Tuning the volume per atom of W3Mo3B2P2 (Amm2) by share of Mo replaced by Ta

The target is a volume per atom of 13.075 Å³ for W3Mo3B2P2 (Amm2), with a tolerance of 0.030 Å³. The share of Mo replaced by Ta is varied between runs, each calculated with PBEsol in VASP 6.6.1. At settings other than 0, 33.3, 66.7 and 100 %, no runs could be done.

The search begins at 100 %, where the result is 13.171 Å³. The first run was made at one end of the available range of settings, and its value was too high. Only settings on one side therefore remain, and the next run, at 33.3 %, gives 12.850 Å³. A straight line through the last two runs reaches the target at about 80 %. The nearest available setting is 66.7 %, which gives 13.071 Å³. With this value the tolerance is met, and the search is complete.